Which of 8 crystals of space group P3m1 reaches a maximum zone-centre phonon frequency without LO shift of 453.7 cm⁻¹? A deviation of up to 40.0 cm⁻¹ is accepted. The candidates are calculated one after the other, using PBE+D3 in CP2K.

The mean nearest-neighbour distance of each candidate is known from earlier calculations. The values are listed below.

| candidate | mean nearest-neighbour distance (Å) |
|---|---|
| Al2SbAs | 2.5348 |
| CaGaGeH | 2.0944 |
| GaIn2Sb3 | 2.7743 |
| ZnCdTeSe | 2.5606 |
| HgCdSe2 | 2.6669 |
| Al2GaSb3 | 2.6810 |
| CaGaSiH | 2.0781 |
| CaGaSnH | 2.1635 |

Among crystals of space group P3m1, a larger mean nearest-neighbour distance mostly goes with a lower maximum zone-centre phonon frequency without LO shift. Earlier results show this. The search uses it as a guide.

The first candidate is CaGaSnH. Its maximum zone-centre phonon frequency without LO shift comes out as 1268.7 cm⁻¹. Too high. The next pick is HgCdSe2, whose mean nearest-neighbour distance is larger, at 2.6669 Å. It gives 181.3 cm⁻¹. Linear estimate: mean nearest-neighbour distance of about 2.5408 Å. Nearest remaining candidate: Al2SbAs, at 2.5348 Å. Result: 354.3 cm⁻¹. Outcome: no crystal found. Range expected for the mean nearest-neighbour distance: 2.1635 Å to 2.5348 Å. This range follows from the results so far and the search rule. No untried candidate lies within it. Closest result: 354.3 cm⁻¹, obtained for Al2SbAs. Runs made in total: three runs.